Among 12 crystals of space group P3m1, the search looks for a volume per atom of 21.739 Å³, allowing 0.800 Å³. Each candidate is calculated separately with PET-MAD-S 1.6 in UPET 0.3.1. For each candidate, the mean atomic mass is known in advance. The table lists it.

```
candidate   mean atomic mass (u)
Hg2PbSeS2                 125.25
Al2BSbP2                   41.41
In4SbAs2P                  95.23
Ta4PtSnC4                 108.56
AlIn4BN6                   48.43
MgZn3Se2S2                 55.31
In3SbPN                    85.20
InBSbAs                    80.58
Al5In2BN8                  30.46
Ru2Mo2CN3                  56.01
Hf3Mo3C2N4                 75.28
CdPbTeS                   119.82
```

Earlier results for crystals of space group P3m1 show that those with a higher mean atomic mass mostly have a larger volume per atom. This guides the choice of candidates.

The search starts with Al2BSbP2, which gives 19.852 Å³.

Since the value is below the target, the search moves to a higher mean atomic mass. MgZn3Se2S2, at 55.31 u, yields 21.934 Å³.

With this result inside the tolerance, the crystal is identified and the search is complete after two runs.